# Search among crystals that contain indium for a target band gap

To identify which of 13 crystals that contain indium had a band gap of 1.64 eV within 0.06 eV, the candidates were calculated individually with LDA in VASP. Structural relaxation had been carried out separately, with PBE, prior to these calculations. The mean atomic mass of each candidate was already known and is listed in the following table.

| candidate | structure | mean atomic mass (u) |
|---|---|---|
| Al3In5P4N4 | P3m1 | 52.2 |
| ScAlGa2In4N8 | C2 | 48.9 |
| LiInSe2 | I-42d | 69.9 |
| YScAlInN4 | Pmm2 | 41.5 |
| Y3Sc2InN6 | P3m1 | 46.3 |
| Ga2In3AsP4 | R3m | 68.3 |
| Sc3InN4 | R-3m | 38.2 |
| Cs2InAuI6 | P4/mmm | 133.9 |
| In2SbP | P-4m2 | 95.6 |
| KIn2AgSe4 | I-4 | 86.6 |
| AlGaInN3 | I4mm | 42.3 |
| InHO2 | Pmn2_1 | 37.0 |
| LaInAs | I4_1md | 109.6 |

Among crystals that contain indium, a higher mean atomic mass had been found mostly to go with a smaller band gap in earlier results. The search made use of this trend.

1. The first candidate was KIn2AgSe4, whose band gap came out as 0.38 eV.
2. The value lay below the target, so the search moved to a lower mean atomic mass. For InHO2, with 37.0 u, the calculation gave 1.65 eV.

With this result the search was complete, as the crystal met the target.